Finding the biaxial strain in the (0001) plane that gives Mg2ZnO3 (P-3m1) a chosen band gap

The question is which biaxial strain in the (0001) plane brings the band gap of Mg2ZnO3 (P-3m1) to 4.905 eV, within 0.010 eV. Runs with HSE06@PBE in GPAW are used to find it. The crystal structures had been relaxed with PBEsol before these calculations. The available runs cover the settings -0.75, 0, +0.75 and +1.5 %. No other setting can be run.

The search begins at 0 %, which gives 4.969 eV. The value exceeds the target. A second setting, -0.75 %, is tried to see how the result responds. It gives 5.035 eV. A linear estimate puts the target at roughly +0.73 %. The nearest setting, +0.75 %, gives 4.901 eV. The target was 4.905 eV, and this result lies within the tolerance. The search therefore ends.